## Setting the lattice parameter c of CaMo2PbO8 (I-4): a search over share of O replaced by Cl

CaMo2PbO8 (I-4): the share of O replaced by Cl is sought at which the lattice parameter c equals 11.91 Å within 0.02 Å. Runs use CHGNet 0.3.0 in the chgnet package. The available settings are limited to 0, 3.12, 6.25 and 12.5 %.

The first run, at 6.25 %, gives 12.14 Å.

This is above the target. To find which way to go, a second run follows at 3.12 %. It gives 12.04 Å.

Right direction, too short a step. The next run, at 0 %, gives 11.91 Å.

The target was 11.91 Å. This result is within tolerance, and the search stops here.